At which biaxial strain in the (001) plane does the mean nearest-neighbour distance of NaMgF3 (Pnma) reach 2.050 Å, within 0.001 Å? To answer this I ran calculations with r2SCAN in the unnamed plane-wave code. Runs are possible only at the following settings: 0, +0.75, +1.5 and +2.25 %.

A first run at +1.5 % gave a value of 2.046 Å. It is known that stretching a crystal usually moves its atoms apart. As the value was too low, the next run used +2.25 %, and the result was 2.050 Å. As this is within the tolerance, no further runs were needed. The search took two runs in total.